### Which of the crystals that contain zinc has the minimum direct gap we need

The question was which of 12 crystals that contain zinc has a minimum direct gap of 2.9 eV, to within 0.1 eV. I calculated the minimum direct gap for one candidate at a time with GLLB-SC in GPAW 26.7.0. Bear in mind that the structures were relaxed with a different method, PBEsol, before these runs.

For guidance, the table below gives the known mean atomic mass of each candidate.

| candidate | mean atomic mass (u) |
|---|---|
| SrZn2As2 (P-3m1) | 73.6 |
| ZnHgPbS3 (P3m1) | 94.9 |
| CaZnO2 (P3m1) | 34.4 |
| ZnCu2SiS4 (Pmn2_1) | 43.6 |
| Zn3Te2Se (I-4m2) | 88.4 |
| Zn3Cd3Te5S (Cm) | 100.3 |
| Mg4ZnCdAs4 (Pm) | 57.5 |
| ZnCd2HgTe4 (P-4m2) | 125.1 |
| ZnPb2Se3 (P3m1) | 119.4 |
| Zn2SO (Cm) | 44.7 |
| Zn2Cd4SeS5 (P3m1) | 68.3 |
| Zn3CdSeS3 (Pm) | 60.5 |

Within crystals that contain zinc, earlier results point to a smaller minimum direct gap for those with a higher mean atomic mass in most cases, so I used that as a guide. For Zn2Cd4SeS5, the first candidate, the minimum direct gap came out as 1.8 eV. With the result too low, I turned to ZnCu2SiS4, which has a lower mean atomic mass (43.6 u), and obtained 3.0 eV. This crystal fits the target, so no further candidates needed checking.